Which pressure brings the band gap of AgGaS2 (I-42d) to 2.229 eV, within 0.009 eV? Calculations with HSE06, done in the unnamed plane-wave code, settle this. The crystal structures were relaxed beforehand with PBEsol, a different method. Runs are possible only at 0, 1, 2 and 4 GPa.

The search starts at 4 GPa. The result is 2.353 eV.

The first run used a setting at one end of the range. Its value was too high. Only settings on one side remain. The next run uses 1 GPa. It gives 2.226 eV.

The result is close enough to the target. No further run is needed.